Finding the pressure that gives NaMo6Se8 (R-3) a chosen volume per atom

At what pressure does the volume per atom of NaMo6Se8 (R-3) reach 20.5 Å³, to within 0.1 Å³? We answer this with calculations using PBEsol in SIESTA 5.4.2. We can carry out runs at 0, 2, 4 and 8 GPa and at no other settings.

We begin at 4 GPa and obtain 19.3 Å³. So far the value is too low. Physics gives a clear hint here: pressure lowers the volume per atom. Following that hint, we move to 2 GPa and obtain 19.8 Å³.

By a straight-line estimate from the two latest runs, we need about -0.8 GPa. The closest setting is 0 GPa, which gives 20.5 Å³. That is close enough to the target of 20.5 Å³, so we stop.